## Finding the strain along [110] under uniaxial stress that gives InP (zinc blende) the volume per atom we want

We run GPAW with LDA on InP (zinc blende) and change the strain along [110] under uniaxial stress until the volume per atom lands on 24.502 Å³, within 0.010 Å³. Here the calculations cover -0.75, 0, +0.75 and +1.5 % and no other settings.

Running first at +0.75 %, we get 24.666 Å³.

Right now we are too high. Here the physics helps: stretching a crystal usually gives it more volume. That points us to -0.75 %, which gives 24.507 Å³.

That is within the tolerance, so we stop here after two runs.